**The minimum direct gap of sheets that contain magnesium and the choice of a candidate**

Here the task is to find, among 9 sheets that contain magnesium, a crystal with a minimum direct gap of 3.7 eV, within 0.1 eV. The minimum direct gap is calculated in GPAW with PBE+D3(BJ), candidate by candidate.

Earlier calculations give the mean nearest-neighbour distance of each candidate, as listed below.

```
candidate           form  mean nearest-neighbour distance (Å)
MgZnCl4         2 layers                                 2.48
CaMg2I6     single layer                                 2.95
MgBr2           2 layers                                 2.67
MgIBr           3 layers                                 2.77
MgCl2           3 layers                                 2.50
MgI2            3 layers                                 2.91
CaMg2Cl6        2 layers                                 2.53
CaMgCl4         2 layers                                 2.55
MgCdBr2Cl2  single layer                                 2.60
```

The choice of candidates rests on earlier results for sheets that contain magnesium: in these, a larger mean nearest-neighbour distance usually comes with a smaller minimum direct gap.

The calculation for the first candidate, MgCl2, yields 5.8 eV.

The value exceeds the target, so the search moves to a larger mean nearest-neighbour distance, taking MgI2 (2.91 Å). Its result is 3.9 eV.

A straight line through the last two results puts the target at a mean nearest-neighbour distance of about 2.95 Å. Among the crystals left, CaMg2I6 comes nearest, with 2.95 Å, and it gives 3.7 eV.

With this result the search is complete after three runs, and this crystal is the one sought.